# Selecting among crystals of space group P-62m by density

The goal is a density of 2.64 g/cm³, within 0.20 g/cm³, and the candidates are 9 crystals of space group P-62m. Calculations with PBE in VASP 6.6.1 are done for one candidate at a time.

The following table gives the mean atomic mass of every candidate. These values are known beforehand.

```
candidate  mean atomic mass (u)
SnTe3                    125.38
GeBr5                     78.69
Si5Sn                     43.19
Ru2Mo                     99.36
Ge5P                      65.69
Si3Se2                    48.44
Zn3O                      53.03
Li4Cl                     12.64
PdGe3                     81.08
```

For crystals of space group P-62m, earlier results indicate that the density is mostly higher where the mean atomic mass is higher. The choice of candidates follows this trend.

We start with Ru2Mo, which gives 11.43 g/cm³. This is too high, so the next candidate has a lower mean atomic mass: Li4Cl, whose mean atomic mass is 12.64 u. It gives 0.77 g/cm³. That is too low. A candidate with a higher mean atomic mass is needed, so Si3Se2 (48.44 u) comes next and gives 2.73 g/cm³. The result lies within the tolerance, which makes this the crystal the search set out to find.